Calculations with PBE0@PBE in GPAW 26.7.0, one candidate at a time, are to find which of 12 films with (010) faces has an ionisation energy of 7.2 eV within 0.1 eV. The geometries come from an earlier relaxation with r2SCAN. For each candidate the band gap is known from earlier calculations and appears in the following table.

| candidate | crystal structure | film | band gap (eV) |
|---|---|---|---|
| Ta2O5(010) | Cmmm | 13.0 Å | 3.50 |
| Al2GaSb2As(010) | Imm2 | 19.1 Å | 1.77 |
| AlIn2AsP2(010) | Cm | 4.1 Å | 3.27 |
| HgP4(010) | P2_1/c | 10.4 Å | 1.75 |
| Al3As2P(010) | Imm2 | 11.9 Å | 2.42 |
| Al4GaSb5(010) | Imm2 | 10.9 Å | 1.82 |
| Ga3AlN4(010) | Cm | 7.9 Å | 3.90 |
| TlAgSe(010) | Pnma | 4.6 Å | 2.37 |
| SnSiO4(010) | P2_12_12 | 7.4 Å | 4.21 |
| KClO3(010) | P2_1/m | 5.6 Å | 7.68 |
| Cd2HgTe2S(010) | Imm2 | 8.9 Å | 2.30 |
| Nb2O5(010) | Pmmn | 19.3 Å | 3.89 |

Since earlier results for films with (010) faces mostly pair a larger band gap with a higher ionisation energy, the search is steered accordingly. The first candidate is Nb2O5(010), with an ionisation energy of 7.4 eV. Too high. Moving to a smaller band gap, the next candidate is Ta2O5(010) (3.50 eV), which gives 7.2 eV. This crystal is therefore the one sought, found after two runs.